Our goal is a work function of 4.387 eV, within 0.050 eV, among 15 films with (001) faces. We compute the work function of one candidate after another with PBEsol in GPAW 26.7.0.

The table lists the mean nearest-neighbour distance of every candidate, taken from earlier calculations.

| candidate | crystal structure | film | mean nearest-neighbour distance (Å) |
|---|---|---|---|
| MnGa(001) | P2_13 | 9.4 Å | 2.459 |
| CoNiSi2(001) | P2_1 | 13.3 Å | 2.303 |
| TiW4(001) | C2/m | 8.2 Å | 2.588 |
| NbGe2(001) | I4/mmm | 12.7 Å | 2.668 |
| ZrGe(001) | rock salt | 5.4 Å | 2.735 |
| ZrSi2(001) | Cmcm | 3.7 Å | 2.487 |
| YP(001) | rock salt | 14.0 Å | 2.768 |
| PtMo(001) | Pmma | 14.7 Å | 2.700 |
| AlPt(001) | P2_13 | 4.9 Å | 2.510 |
| V3Si4As2(001) | C222 | 19.3 Å | 2.447 |
| S(001) | Pm-3m | 5.1 Å | 2.538 |
| PtSi(001) | Pnma | 11.9 Å | 2.410 |
| CuAg(001) | P2_1/m | 12.0 Å | 2.547 |
| Ti(001) | fcc | 8.1 Å | 2.736 |
| MnS2(001) | Fd-3m | 4.7 Å | 2.156 |

Earlier results for films with (001) faces show that those with a larger mean nearest-neighbour distance mostly have a smaller work function. We use this to guide the choice.

Our first choice, PtMo(001), yields 5.232 eV. Too high. A larger mean nearest-neighbour distance should help, so we try YP(001) (2.768 Å) and get 4.130 eV. The last two results, on a straight line, place the target at a mean nearest-neighbour distance near 2.752 Å. Ti(001) lies closest with 2.736 Å and gives 4.129 eV. Contrary to the rule of thumb, Ti(001) takes us further from the target. Clearly, the mean nearest-neighbour distance is not all that counts. Since the value lies below the target, we move to a smaller mean nearest-neighbour distance and take ZrGe(001), at 2.735 Å. It yields 4.406 eV. The result lies within the tolerance of the target, which makes this the crystal we seek.